The search concerns Rh (hcp) and asks which pressure brings its maximum zone-centre phonon frequency without LO shift to 249.5 cm⁻¹, within 0.7 cm⁻¹. The answer is obtained from r2SCAN calculations in VASP. Calculations are available only at 0, 1.5, 3, 4.5 and 6 GPa.

Starting at 0 GPa, the calculation gives 245.9 cm⁻¹.

A value that is too low at the very edge of the range leaves only one direction open. Accordingly, 1.5 GPa is tried next, with a result of 249.5 cm⁻¹. The result meets the target of 249.5 cm⁻¹ within the tolerance, so the search stops after two runs.